The strain along [100] under uniaxial stress at which Ba2SrTi3O9 (Cmmm) reaches a given mean nearest-neighbour distance

To find the strain along [100] under uniaxial stress at which Ba2SrTi3O9 (Cmmm) has a mean nearest-neighbour distance of 2.1342 Å (within 0.0010 Å), calculations were run with r2SCAN using VASP 6.6.1. The data set contains runs for -2.4, -1.2, 0, +1.2 and +2.4 %, and for no other settings.

The first setting tried is 0 %, and the result is 2.1422 Å.

Because stretching a crystal usually moves its atoms apart, a value that is too high tells us which side to search next. The next setting is -1.2 %, with a result of 2.1347 Å. The result is within the tolerance, so the search stops here.